We want to know the share of Mg replaced by Sn at which Mg2SiGeN4 (Pc) has a band gap of 1.79 eV, to within 0.09 eV. The runs below were done with PBE in SIESTA. Calculations are available only at the following settings: 0, 25, 50, 75 and 100 %.

The search begins with a run at 100 %. The result is 0.70 eV. The first run was made at an extreme setting, and the result was below the target. Only one side of the range is left to try. With 75 % the value is 1.09 eV.

The last two runs, joined by a straight line, point to about 30 %. The nearest available setting is 25 %. It gives 1.73 eV. With this result the target of 1.79 eV is met, and the search ends.